To find which of 8 crystals of space group C2/m reaches an effective hole mass of 0.46 mₑ (within 0.05 mₑ), I calculated candidates one after the other using r2SCAN+D4 in VASP. I have listed the minimum direct gap for every candidate below, as known from earlier calculations.

| candidate | minimum direct gap (eV) |
|---|---|
| Mg3Bi2S2Cl8 | 2.36 |
| Zn3Bi2S2Cl8 | 3.19 |
| AlSe | 2.55 |
| BiCl | 0.85 |
| BiI | 0.99 |
| Hg3Bi2S2Cl8 | 3.46 |
| BiBr | 0.98 |
| Cd3Bi2S2Cl8 | 3.12 |

The guide here was a trend from earlier results for crystals of space group C2/m, in which a larger minimum direct gap mostly comes with a larger effective hole mass. First up was BiCl, with a result of 0.33 mₑ. Since the result was too low, I moved to a crystal with a larger minimum direct gap, BiI (0.99 eV), and got 0.53 mₑ. To bring the value down, I chose BiBr, with a smaller minimum direct gap of 0.98 eV, and it gave 0.47 mₑ. That matches the target of 0.46 mₑ, so the search among the crystals ended here after three runs.